### Determination of the strain along [001] under uniaxial stress at which ZrO2 (P4_2/nmc) attains a target minimum optical phonon frequency

The aim was to find the strain along [001] under uniaxial stress for which the minimum optical phonon frequency of ZrO2 (P4_2/nmc) equals 127.8 cm⁻¹ to within 1.0 cm⁻¹. To this end, PBEsol calculations were run with GPAW 26.7.0. Calculations can be performed only at the following settings: -1, 0, +1 and +2 %.

Initially, 0 % was used, and 118.0 cm⁻¹ was obtained.

With the value below the target and only one run available, a second point was required. At +1 %, 108.7 cm⁻¹ was obtained.

Drawing a straight line through the last two points yields about -1.1 % for the target. The next run was therefore performed at -1 %, giving 127.8 cm⁻¹.

This lies within the tolerance, and the search is ended.

The following table lists every run in the sequence in which it was carried out.

| strain (%) | min. optical phonon at Γ (cm⁻¹) |
|---|---|
| 0 | 118.0 |
| 1 | 108.7 |
| -1 | 127.8 |